The task is to find the shear strain between [110] and [001] that brings the mean nearest-neighbour distance of SrVO3 (cubic perovskite) to 2.0944 Å, within 0.0006 Å. Each run is a calculation with rMS-RPBEl in VASP 6.6.1. Only the settings 0, +2.25, +4.5 and +6.75 % are available for the calculations.

A first calculation at 0 % yields 2.1029 Å.

The first setting lies at the end of the range. Its value is too high. So the search continues on the one side that is left, with +4.5 %. This gives 2.0945 Å. The tolerance is met. The search took two runs.